Finding the biaxial strain in its plane that gives GaTe (single layer) a set band gap

We sought the biaxial strain in its plane at which the band gap of GaTe (single layer) reached 2.014 eV to within 0.040 eV, using HSE06 calculations in VASP. The structures had been relaxed beforehand with PBEsol. The available runs covered 0, +0.75, +1.5 and +3 % and no other settings.

A first run at +3 % gave 1.930 eV. Because the first run, at an extreme setting, already gave a value that was too low, the search could only move in one direction. +0.75 % came next and gave 2.195 eV. With the target between the values at +0.75 % and +3 %, the next choice was +1.5 %. This gave 2.132 eV. No setting met the tolerance. The target of 2.014 eV lay between the results for +1.5 % and +3 %, which are neighbouring settings, but neither was close enough. The closest was +3 %, at 1.930 eV, and a straight line between the two results reached the target at about +2.38 %.